We look for the strain along [0001] under uniaxial stress at which VMoN2 (P-3m1) has a density of 7.83 g/cm³ (to within 0.01 g/cm³), using PBEsol in VASP 6.6.1. Runs can be performed at 0, +1, +2 and +3 %, but not at any intermediate setting.

A first run at 0 % gives 7.96 g/cm³.

The value we have is too high, and stretching a crystal usually lowers its density. This places the next run at +2 %, which returns 7.88 g/cm³.

The last two runs suggest, on a straight line, a setting of about +3.2 %. We use +3 % and get 7.83 g/cm³.

The result falls within the tolerance, and no further runs are needed.